Among 14 crystals of three elements, which one reaches a minimum direct gap of 1.6 eV, to within 0.2 eV? Candidates are calculated one by one with PBEsol in VASP. Earlier calculations provide the mean nearest-neighbour distance for all candidates, listed here.

```
candidate     structure  mean nearest-neighbour distance (Å)
LaYO3            P2_1/m                                 2.27
GeCO4              P2_1                                 1.51
Al2GaN3          Cmc2_1                                 1.90
SrSn6N8            Imm2                                 2.07
Mg2PCl              R3m                                 2.46
ScAlO3              R3c                                 1.91
K4CdAs2            R-3m                                 2.98
Sc4GeO8            C2/m                                 1.97
SiP2O7           P6_3/m                                 1.55
Hf5SiN8            R-3m                                 2.03
K4PCl             P-6m2                                 3.17
CrWO6              P2_1                                 1.71
VFeBi      half-Heusler                                 2.54
MgSiN2              R3m                                 1.78
```

For crystals of three elements, those whose mean nearest-neighbour distance is larger have mostly had a minimum direct gap that is smaller, according to earlier results. That guides which candidate comes next.

1. Starting with SiP2O7, the minimum direct gap is 6.0 eV.
2. The result is above the target. I turn to a crystal with a larger mean nearest-neighbour distance, VFeBi (2.54 Å), which gives 1.0 eV.
3. A linear estimate from the last two results gives a mean nearest-neighbour distance of about 2.42 Å. The closest remaining candidate is Mg2PCl (2.46 Å). Its result is 0.2 eV.
4. The result for Mg2PCl goes against the guide, so mean nearest-neighbour distance cannot be the only factor. The search continues from here. Since the value is too low, a smaller mean nearest-neighbour distance is needed. SrSn6N8 has 2.07 Å and gives 1.6 eV.

So this is the crystal that fits the target of 1.6 eV. The search ends after four runs.